A target volume per atom among crystals that contain aluminium

Which of 10 crystals that contain aluminium has a volume per atom of 22.815 Å³, within 0.800 Å³? To find out, we calculate the volume per atom with LDA in CP2K, one candidate at a time. For each candidate we already know the mean atomic mass, as the following table shows.

| candidate | mean atomic mass (u) |
|---|---|
| AlPO4 (Pnma) | 20.33 |
| AlB2PN2 (P3m1) | 17.93 |
| AlGaIn2N4 (P-42m) | 47.80 |
| AlGa2SbP2 (Imm2) | 58.36 |
| AlGa2InSb4 (Pm) | 96.04 |
| ScAlSb2O6 (R3m) | 41.15 |
| Sc2Al2GaN5 (Imm2) | 28.36 |
| InAlSb2 (P-4m2) | 96.33 |
| AlInPI (P4mm) | 74.92 |
| Al4Te2SeS (Pm) | 59.27 |

For crystals that contain aluminium, earlier results show that the mean atomic mass and the volume per atom mostly rise together, so that a higher mean atomic mass goes with a larger volume per atom. We used this trend to pick the next candidate.

Our first choice is ScAlSb2O6, with a calculated volume per atom of 12.387 Å³.

The result is below the target. Following the rule of thumb, we turn to a higher mean atomic mass and try AlInPI (74.92 u), which gives 25.863 Å³.

Drawing a straight line through the last two results, we expect the target near a mean atomic mass of 67.28 u. The closest remaining candidate is Al4Te2SeS (59.27 u), which yields 26.259 Å³.

The result for Al4Te2SeS moved away from the target, against the rule of thumb. So the mean atomic mass is not all that counts, and we continue the search. We need to bring the value down, so the next crystal should have a lower mean atomic mass. We pick AlGaIn2N4 (47.80 u) and get 12.820 Å³.

The last two results define a straight line, which meets the target at a mean atomic mass of about 56.33 u. Of the remaining candidates, AlGa2SbP2 with 58.36 u is nearest to this, and it gives 22.324 Å³.

With this result the crystal meets the requirement, and the search stops.